### Finding the thickness of a film with (010) faces at which YGe (Cmcm) reaches a target mean nearest-neighbour distance

At which thickness of a film with (010) faces the mean nearest-neighbour distance of YGe (Cmcm) comes to 2.856 Å, within 0.002 Å, is settled here by calculations with PBE in GPAW 26.7.0. Within this work, runs are possible at 5.4, 10.8, 16.1 and 21.5 Å and at no other settings.

Starting at 16.1 Å, the calculation gives 2.850 Å.

Since the value is too low and one run alone cannot show the direction, a second run follows at 5.4 Å, giving 2.888 Å.

Choosing 10.8 Å, which lies between 5.4 Å and 16.1 Å, where the target is bracketed, gives 2.856 Å.

The tolerance is satisfied at this point, which concludes the search.